# Search over pressure for a chosen band gap of Ga3AlN4 (Pm)

I want the pressure that brings the band gap of Ga3AlN4 (Pm) to 2.76 eV, within 0.03 eV, and I find it through PBEsol calculations in CP2K. The workflow only runs at a fixed set of settings, so I can choose among 0, 5, 10, 15 and 20 GPa and no other values.

The first run, at 0 GPa, gives 2.29 eV.
Run one was made at the extreme setting and fell short of the target. With the remaining settings all on one side, 10 GPa came next. Its result was 2.61 eV.
Drawing a straight line through the last two points, I expect the target at about 14.7 GPa. The run at 15 GPa, the nearest setting, gives 2.76 eV.
This meets the target: 15 GPa gives 2.76 eV. I needed three runs.

For reference, here are all the runs from this workflow in the order in which they were carried out.

| pressure (GPa) | band gap (eV) |
|---|---|
| 0 | 2.29 |
| 10 | 2.61 |
| 15 | 2.76 |